### Adjusting the biaxial strain in the (0001) plane to reach a target band gap in CaCd2P2 (P-3m1)

At which biaxial strain in the (0001) plane does the band gap of CaCd2P2 (P-3m1) reach 2.156 eV, within 0.030 eV? To answer this I ran calculations with PBE0@PBE in GPAW 26.7.0. For the structures themselves, I relied on an earlier relaxation with PBEsol. Runs are possible only at the following settings: -1.2, 0, +1.2 and +2.4 %.

I began at 0 %, which gave 2.338 eV. Since the value was too high and the direction was not yet known, I made a second run at +1.2 %, obtaining 2.173 eV. As this is within the tolerance, no further runs were needed. The search took two runs in total.